Finding the strain along [100] under uniaxial stress that gives Si3Ge (Fmm2) its target Debye temperature

This memo tracks a search: for Si3Ge (Fmm2), what strain along [100] under uniaxial stress brings the Debye temperature to 434.4 K within 0.7 K? Each run uses PBEsol in Quantum ESPRESSO 7.5. Keep in mind that the calculations can only be done at -1, 0, +1 and +2 %.

Our first run is at 0 %. It comes out at 445.7 K.

Too high so far. One run is not enough to know which way to go, so a second one at +2 % follows, giving 434.1 K. Close enough to the target of 434.4 K, so we are done after two runs.